## A search among crystals of space group P4/mmm that contain ruthenium for a chosen net spin moment per atom

I searched 14 crystals of space group P4/mmm that contain ruthenium for a net spin moment per atom of 0.535 μB, allowing 0.020 μB. The calculations were made with PBE in SIESTA, one candidate after another. The following table gives the mean nearest-neighbour distance of the candidates, taken from earlier calculations.

| candidate | mean nearest-neighbour distance (Å) |
|---|---|
| Sr2HfRuO6 | 2.1730 |
| BaSr2Ru3O9 | 2.1518 |
| NbRuPb2O6 | 2.1517 |
| Ca2TaRuO6 | 2.1014 |
| TaRuPb2O6 | 2.1444 |
| SrRuO3 | 2.1416 |
| Ca2TiRuO6 | 2.0932 |
| AlRuBi2O6 | 2.0813 |
| Ba2RuSnO6 | 2.2166 |
| CoNiRu2 | 2.5324 |
| Ta2CoRu | 2.6931 |
| Sr2TaRuO6 | 2.1346 |
| ZrRuPb2O6 | 2.1847 |
| Ba2TiRuO6 | 2.1708 |

Earlier results for crystals of space group P4/mmm that contain ruthenium show that those with a larger mean nearest-neighbour distance mostly have a larger net spin moment per atom. I used this to guide the choice of candidates. The search began with BaSr2Ru3O9, which gave 0.386 μB. That is too low, so I took a crystal with a larger mean nearest-neighbour distance next: Ba2RuSnO6, with a mean nearest-neighbour distance of 2.2166 Å. It gave 0.217 μB. This went against the rule of thumb: with Ba2RuSnO6, the value moved further from the target. Evidently the mean nearest-neighbour distance is not the only factor, and I continued. As the value was too low, I moved to CoNiRu2, whose mean nearest-neighbour distance of 2.5324 Å is larger. It gave 0.536 μB. The target is met by CoNiRu2, at 0.536 μB, after three runs in all.